Screening crystals of three elements for a chosen minimum direct gap

We search 10 crystals of three elements for one with a minimum direct gap of 1.58 eV, within 0.05 eV. Each candidate is calculated separately with vdW-DF-C09 in SIESTA 5.4.2. All crystal structures had been relaxed with rev-vdW-DF2 before these calculations.

The mean atomic mass of each candidate is already known:

```json
[
  {"candidate": "MgPbO2", "structure": "Amm2", "mean atomic mass (u)": 66},
  {"candidate": "Sc2Ge2Te5", "structure": "P-3m1", "mean atomic mass (u)": 97},
  {"candidate": "Mo4Te7Se", "structure": "Pm", "mean atomic mass (u)": 113},
  {"candidate": "MgSnO2", "structure": "Amm2", "mean atomic mass (u)": 44},
  {"candidate": "BSbN2", "structure": "Amm2", "mean atomic mass (u)": 40},
  {"candidate": "GeSb2Te4", "structure": "R3m", "mean atomic mass (u)": 118},
  {"candidate": "Ge2TeSe", "structure": "Pmc2_1", "mean atomic mass (u)": 88},
  {"candidate": "GaSBr", "structure": "Pmmn", "mean atomic mass (u)": 61},
  {"candidate": "SnBi4Te7", "structure": "P-3m1", "mean atomic mass (u)": 154},
  {"candidate": "MgGeO2", "structure": "Amm2", "mean atomic mass (u)": 32}
]
```

Earlier results for crystals of three elements show that a higher mean atomic mass mostly goes with a smaller minimum direct gap. This guides the choice. For Sc2Ge2Te5, the first candidate, the minimum direct gap is 0.74 eV. The value is below the target. We move to a lower mean atomic mass and try BSbN2 (40 u), which gives 1.59 eV. The result meets the target of 1.58 eV, so this is our crystal.